This section determines, by PBEsol calculations in VASP 6.6.1, the biaxial strain in the (100) plane that brings the volume per atom of Ga3In5Sb5P3 (Pm) to 28.722 Å³ with a tolerance of 0.060 Å³. It should be borne in mind that the workflow permits runs at -1.2, 0, +1.2 and +2.4 % alone.

At -1.2 %, the starting point, the result is 28.351 Å³.
The value so far is too low. Since stretching a crystal usually gives it more volume, the next setting lies on the side this indicates, and +1.2 % gives 29.073 Å³.
A straight line through the last two runs reaches the target at about 0.0 %. The nearest available setting is 0 %, which gives 28.711 Å³.
With this the target of 28.722 Å³ is met to within tolerance, and no further runs are needed.